# Target in-plane stress for W3Mo (Fm-3m): search over biaxial strain in the (001) plane

Calculations with PET-MAD-S 1.6 in UPET 0.3.1 are used to determine the biaxial strain in the (001) plane at which the in-plane stress of W3Mo (Fm-3m) equals −4.6 GPa, within 0.9 GPa. Calculations are available only at the following settings: -2, -1, +1 and +2 %.

Run 1 is made at +1 % and gives 4.1 GPa.

It is known that more stretching needs more tensile stress. As the value was too high, the search moved to −1 %, and the result was −4.6 GPa. This lies within the tolerance of the target value, and the search ends here.